Electron affinity of CdTe (wurtzite) as a function of thickness of a film with (11-20) faces

This search looks for the thickness of a film with (11-20) faces at which the electron affinity of CdTe (wurtzite) comes to 3.09 eV, to within 0.04 eV. PBE+D3(BJ) calculations, run in GPAW. The crystal structures used here had been relaxed with PBE. We can compute at 4.7, 7, 9.4 and 11.7 Å, and at no setting in between.

Run 1: 7 Å, result 3.64 eV. The value is above target. To find the direction, a second run at 11.7 Å gives 3.90 eV. The result moved away from the target, so 4.7 Å, on the other side, is next: 3.08 eV. This result is close enough to 3.09 eV, and the search ends.